This search looks for the biaxial strain in the (0001) plane that brings the mean nearest-neighbour distance of ZrSe2 (R-3m) to 2.678 Å, to within 0.001 Å, using HSE06+D3 calculations in VASP. Only the settings -1.5, -0.75, 0, +0.75 and +1.5 % are supported for runs.

At 0 %, the first run yields 2.683 Å.

The current value is too high. Since stretching a crystal usually moves its atoms apart, the next run uses -0.75 %, which gives 2.678 Å.

This value is close enough to the target, and the search stops here.